**Search over thickness of a film with (0001) faces for the band gap of AlGaO3 (R-3)**

Looking for the thickness of a film with (0001) faces that gives AlGaO3 (R-3) a band gap of 4.55 eV (within 0.05 eV). Using HSE06@PBE in GPAW. Before these runs, all structures were relaxed with PBEsol. The available settings are 4.4, 8.8, 13.3 and 17.7 Å. Nothing in between can be run.

First calculation at 17.7 Å gives 5.60 eV. The value from the first run was too high. That run was already at an end of the available settings. So the search moves to the one side left. Next is 13.3 Å, with 5.57 eV.

Still short of target. Pushed on to 8.8 Å. Result is 5.52 eV. Step helped, but too small. Continued to 4.4 Å. Value: 4.56 eV. 4.56 eV at 4.4 Å. Close enough to 4.55 eV. Search finished after four runs.

Here are the runs in the order they were done.

| thickness (Å) | band gap (eV) |
|---|---|
| 17.7 | 5.60 |
| 13.3 | 5.57 |
| 8.8 | 5.52 |
| 4.4 | 4.56 |